The target is a maximum zone-centre phonon frequency without LO shift of 769.63 cm⁻¹ for ThGeO4 (I4_1/a), with a tolerance of 2.00 cm⁻¹. The setting varied is biaxial strain in the (001) plane. Each run is an r2SCAN calculation in the unnamed plane-wave code. Only -1.5, -0.75, 0, +0.75 and +1.5 % can be used as settings.

The first run, at 0 %, gives 773.71 cm⁻¹. Too high. A single run cannot show the direction, so -1.5 % is tried next. It gives 788.99 cm⁻¹. A straight line through the last two runs reaches the target at about +0.40 %. The nearest available setting is +0.75 %. It gives 765.95 cm⁻¹. The target of 769.63 cm⁻¹ is bracketed by 0 % and +0.75 %. These are adjacent settings. Neither result lies within the tolerance. +0.75 % gives the closest value, 765.95 cm⁻¹. On a straight line between the two, the target is reached at about +0.39 %.